**Which biaxial strain in the (001) plane brings TaCo6Mo (P4/mmm) to the wanted mean nearest-neighbour distance**

You wanted to know at which biaxial strain in the (001) plane TaCo6Mo (P4/mmm) has a mean nearest-neighbour distance of 2.5417 Å, to within 0.0007 Å. I ran PBE in VASP at several settings to find out. Only 0, +1.5, +3 and +4.5 % are available as settings for these runs.

The first run, at 0 %, gave 2.5269 Å. With the current value too low, and given that stretching a crystal usually moves its atoms apart, the sensible next step was +3 %. It produced 2.5391 Å.

Since the last step moved toward the target without reaching it, I continued to +4.5 % and got 2.5413 Å. Since that falls inside the tolerance, no further runs were needed. In total it took three runs.